Here the question is which crystal among 8 crystals that contain nitrogen reaches a minimum direct gap of 2.33 eV, within 0.10 eV. We calculate the minimum direct gap candidate by candidate with optB88-vdW in CP2K. All calculations start from structures that were relaxed with rev-vdW-DF2 in a previous step. For each candidate we already know the mean atomic mass, as listed below.

```
candidate        mean atomic mass (u)
AlBN2 (Pmm2)                       16
InBN2 (Pmm2)                       38
BN (P6_3/mmc)                      12
Al3Ga5N8 (Pmm2)                    34
AlBN2 (Pmmn)                       16
ScBN2 (Pmm2)                       21
InBN2 (Pmmn)                       38
AlB3PN3 (Imm2)                     17
```

Among crystals that contain nitrogen, earlier results show that the minimum direct gap is mostly smaller when the mean atomic mass is higher, which gives us a sensible order in which to test the candidates.

We start with AlBN2 (Pmm2), whose minimum direct gap comes out as 3.38 eV. Too high. A crystal with a higher mean atomic mass should bring us closer, so we try ScBN2 with 21 u, which gives 0.38 eV. From the last two results, a linear estimate gives a mean atomic mass of roughly 18 u. Among the candidates left, AlB3PN3 is nearest with 17 u. The result is 2.27 eV. With this result the search is over, because this crystal is the one being sought.